The question here is at which biaxial strain in the (0001) plane the density of Sb2Te3 (R-3m) reaches 6.55 g/cm³, within 0.01 g/cm³. Calculations with PBE+D3(BJ) in CP2K are used to answer it. Calculations are available only at the following settings: -1, 0, +1 and +2 %.

At +1 %, the first run gives 6.43 g/cm³.

With the result too low, we can rely on a simple physical fact: stretching a crystal usually lowers its density. The setting that this suggests next is -1 %, and it gives 6.55 g/cm³.

That is close enough to the target of 6.55 g/cm³, and the search stops.